Adjusting the density of Y2MnCrO6 (P-6m2) by varying the biaxial strain in the (10-10) plane

We look for the biaxial strain in the (10-10) plane that brings the density of Y2MnCrO6 (P-6m2) to 5.042 g/cm³ within 0.010 g/cm³, calculating with PBE in VASP. Within this protocol, a run can be made at each of -2.4, -1.2, 0, +1.2 and +2.4 %, and at no setting outside this list.

Run 1 is made at 0 %. It gives 4.979 g/cm³. So far the result is too low. It is known that stretching a crystal usually lowers its density. The search therefore continues with -2.4 %, and the calculation returns 5.093 g/cm³. From the last two results a linear estimate of -1.3 % follows. The nearest available setting to this is -1.2 %, which gives 5.037 g/cm³. With this the target of 5.042 g/cm³ is met within the tolerance, and the search is complete.